### Choosing one of the crystals of space group I-4 by its minimum direct gap

My aim was to find a crystal among 9 crystals of space group I-4 with a minimum direct gap of 1.4 eV, allowing a deviation of 0.1 eV. Each candidate was calculated separately with PBEsol in the unnamed plane-wave code.

For each candidate, the volume per atom is known from earlier calculations, as shown in the following table.

| candidate | volume per atom (Å³) |
|---|---|
| CaCdSn2P4 | 26.77 |
| Li2CuPS4 | 18.25 |
| ZnCu2SiSe4 | 20.73 |
| Cd4HgTe5 | 34.22 |
| LiCdAgSiS4 | 20.79 |
| ZnBeGeSnP4 | 19.59 |
| CdCuAgSiTe4 | 28.81 |
| Al2GaInN4 | 11.79 |
| ZnBeGe2N4 | 10.22 |

My choice was guided by a trend in earlier results for crystals of space group I-4: those with a larger volume per atom mostly have a smaller minimum direct gap.

The search started with ZnBeGe2N4, whose minimum direct gap turned out to be 2.4 eV.

The value was too high. I therefore picked ZnBeGeSnP4, with a larger volume per atom of 19.59 Å³, and got 1.1 eV.

The straight line through the two most recent results meets the target at a volume per atom of about 17.43 Å³. The nearest candidate still left was Li2CuPS4 (18.25 Å³), which gave 2.1 eV.

In the end, the search gave no crystal in the range I needed. My results and the search rule placed the wanted volume per atom between 18.25 Å³ and 19.59 Å³, and none of the candidates still open to me has a value there. The nearest result I obtained belongs to ZnBeGeSnP4, with 1.1 eV.